The search is for one of 11 crystals of space group Cmcm with a product of resistivity and mean free path of 23.43 ×10⁻¹⁶ Ω m², give or take 0.50 ×10⁻¹⁶ Ω m². Each candidate is calculated in turn with PBEsol in the unnamed code.

The table below collects the volume per atom of each candidate, taken from earlier calculations.

| candidate | volume per atom (Å³) |
|---|---|
| HfGe | 17.768 |
| NbP | 14.929 |
| ScSi | 17.635 |
| LaNi | 21.682 |
| TaGe | 16.430 |
| ZrSi | 17.243 |
| KSn | 39.764 |
| NiCu2 | 10.955 |
| CaGa | 24.793 |
| LaAl | 28.166 |
| AlAg2 | 16.062 |

The choice is guided by a pattern seen earlier in crystals of space group Cmcm. Those whose volume per atom is larger mostly have a larger product of resistivity and mean free path.

1. The search begins with CaGa, giving 17.93 ×10⁻¹⁶ Ω m².
2. Since the value falls short, we look for a larger volume per atom and choose LaAl, with 28.166 Å³. Its result is 23.54 ×10⁻¹⁶ Ω m².

That matches the target of 23.43 ×10⁻¹⁶ Ω m², so this crystal is the one the search was after.